## Setting the density of Ba3Si6N2O12 (P-3) by means of the share of Ba replaced by Sr

At what share of Ba replaced by Sr does the density of Ba3Si6N2O12 (P-3) come to 4.135 g/cm³, within 0.020 g/cm³? Calculations with MACE-MPA-0+D3(BJ) in MACE provide the answer. Only a fixed set of settings could be run, namely 0, 33.3, 66.7 and 100 %.

A first run at 66.7 % resulted in 3.845 g/cm³. Too low a value and no indication of direction led to a second run, at 100 %, which yielded 3.659 g/cm³.

From a straight line through the previous two runs, I estimated about 15 %. The nearest setting available was 0 %, where the value came out as 4.130 g/cm³. Since this value lies within the tolerance, no further runs were needed, and the search took three runs in total.